## Which of the lanthanum-doped crystals has the wanted change in volume per atom

A change in volume per atom of 2.4 %, within 0.3 %, is sought among 15 lanthanum-doped crystals. The change in volume per atom of each candidate is obtained separately from a PET-MAD-S 1.6 calculation in UPET.

Values of the distance to the site's neighbours from earlier calculations are available for all candidates and are shown below.

```
candidate  crystal structure                      defect  mean distance to neighbours (Å)
Y5Ir3                 P4/ncc  La-doped, cell of 32 atoms                            3.161
YB2                   P6/mmm  La-doped, cell of 24 atoms                            2.805
BaZn2                   Imma  La-doped, cell of 24 atoms                            3.653
ThPdSn          half-Heusler  La-doped, cell of 24 atoms                            2.987
BaSi2              CdI2 type  La-doped, cell of 27 atoms                            3.233
ZrSiC2                P6_3mc  La-doped, cell of 32 atoms                            2.342
BaSrIn2O5                 Cc  La-doped, cell of 36 atoms                            2.646
Y                        fcc  La-doped, cell of 27 atoms                            3.640
Ba3P4                   Fdd2  La-doped, cell of 28 atoms                            3.161
SrPt2Si               P6_222  La-doped, cell of 36 atoms                            3.517
CaLi2            cubic Laves  La-doped, cell of 24 atoms                            3.661
SrGaGeH                 P3m1  La-doped, cell of 36 atoms                            2.403
SrGa2                 P6/mmm  La-doped, cell of 24 atoms                            3.381
Sr2TiNbO6               I4/m  La-doped, cell of 30 atoms                            2.787
RbCu4S3               P4/mmm  La-doped, cell of 32 atoms                            3.537
```

Earlier results for lanthanum-doped crystals point to a tendency for the change in volume per atom to be smaller when the distance to the site's neighbours is larger, and the search makes use of this.

1. The first candidate is La-doped BaSi2, with a calculated change in volume per atom of -2.5 %.
2. To bring the result up, a crystal with a smaller distance to the site's neighbours is needed, and La-doped SrGaGeH, with a distance to the site's neighbours of 2.403 Å, gives -0.8 %.
3. That is too low, so a crystal with a smaller distance to the site's neighbours is chosen next: La-doped ZrSiC2, whose distance to the site's neighbours is 2.342 Å. It gives 2.3 %.

The value is close enough to the target of 2.4 %, so the search ends with this crystal.